**SiO2 (rutile): setting the minimum direct gap by changing the thickness of a film with (001) faces**

For SiO2 (rutile), the thickness of a film with (001) faces is changed until the minimum direct gap is 2.03 eV, within 0.01 eV. All runs are done with PBE in SIESTA. Only the values 4, 8.1, 12.1 and 16.2 Å can be sampled in the calculations.

The starting point is 16.2 Å. It gives 2.25 eV. Run one used the outermost setting, and the value came out too high. The remaining settings are all on one side. The search moved to 8.1 Å. This run gave 2.21 eV. The step went the right way. Going further, to 4 Å, gives 2.03 eV. The result is within the tolerance, so the search stops. In total we made three runs.